## Screening crystals of space group R-3 that contain oxygen for a crystal with a given volume per atom

Using MACE-MPA-0 in MACE 0.3.16, we calculate the volume per atom of 11 crystals of space group R-3 that contain oxygen one by one until a value of 15.53 Å³, within 0.20 Å³, turns up.

Below, each candidate appears with its mean atomic mass, which is already known.

\begin{tabular}{lr}
\hline
candidate & mean atomic mass (u) \\
\hline
Hf8O13 & 78 \\
NaNbO3 & 33 \\
Y6TeO12 & 45 \\
ZnSiO3 & 28 \\
CaMgC2O6 & 18 \\
LaIrPb2O6 & 84 \\
Zn2SiSnO6 & 37 \\
CdCuC2O6 & 30 \\
Ag2ReMoO6 & 59 \\
ZnSnO3 & 46 \\
ZnGeO3 & 37 \\
\hline
\end{tabular}

Among crystals of space group R-3 that contain oxygen, a higher mean atomic mass has mostly gone with a larger volume per atom in earlier results, and this guides which candidate we try. First up is ZnSiO3, which gives 9.33 Å³. That's too low, so next is a crystal with a higher mean atomic mass: LaIrPb2O6, at 84 u. It gives 15.51 Å³. This crystal meets the target, and the search ends after two runs.